Which of 14 crystals of space group R-3m has a minimum direct gap of 2.601 eV, within 0.300 eV? The minimum direct gap is calculated for one candidate at a time. The calculations use r2SCAN+D4 in VASP.

The table below shows the formation energy for each candidate. These values come from earlier calculations.

\begin{tabular}{lr}
\hline
candidate & formation energy (eV/atom) \\
\hline
CdCl2 & -1.3852 \\
Bi2Te3 & -0.2698 \\
Sb2Se3 & -0.2743 \\
Sb2Te2Se & -0.2001 \\
Sb2Te3 & -0.1348 \\
AgHF2 & -1.4020 \\
K4SeS & -1.2748 \\
Zn2GaIn3O8 & -1.8673 \\
LiHF2 & -2.4943 \\
Sb2TeSe2 & -0.1958 \\
Zn2Al3GaO8 & -2.7645 \\
BiSbTe3 & -0.2013 \\
NaHF2 & -2.4237 \\
Tl2O & -0.7062 \\
\hline
\end{tabular}

Earlier results for crystals of space group R-3m show a trend. Those with a higher formation energy mostly have a smaller minimum direct gap. This guides the choice.

Tl2O is calculated first. The result is 0.933 eV. That is too low. So the next crystal should have a lower formation energy. The choice is CdCl2, with a formation energy of -1.3852 eV/atom. It gives 4.323 eV. Use a straight line through the two latest results. It suggests a formation energy of about -1.0403 eV/atom. The nearest candidate left is K4SeS, at -1.2748 eV/atom. It gives 2.653 eV. This is the crystal we were looking for.